## Matching a required density within crystals of space group P-62m that contain silicon

The task in this entry is to find, among 15 crystals of space group P-62m that contain silicon, one whose density is 3.389 g/cm³ within 0.200 g/cm³. Each candidate is calculated separately with PET-OMat-S in UPET 0.3.1. Each candidate's mean atomic mass is given below. These values are known before the search starts.

```
candidate    mean atomic mass (u)
Ti3V3Si2Ge                  47.25
YZnSi                       60.79
TiReSi                      87.39
MnPdSi                      63.15
Ti3Ir3Si2Ge                 94.34
NbReSi                     102.40
LiYSi                       41.31
HfRuSi                     102.55
CoPdSi                      64.48
Ga6Si2B                     53.92
NbCrSi                      57.66
Zr3Ti3SiGe2                 65.62
Mo6Si2Ge                    78.28
TiTaSi                      85.63
VWSi                        87.62
```

The choice is guided by a trend seen earlier for crystals of space group P-62m that contain silicon. Where the mean atomic mass is higher, the density is mostly higher as well. The first candidate is HfRuSi, and its density comes out as 10.850 g/cm³. Since the result lies above the target, I choose a candidate with a lower mean atomic mass. It is LiYSi (41.31 u), and the result is 3.411 g/cm³. This crystal meets the target of 3.389 g/cm³, so the search ends here.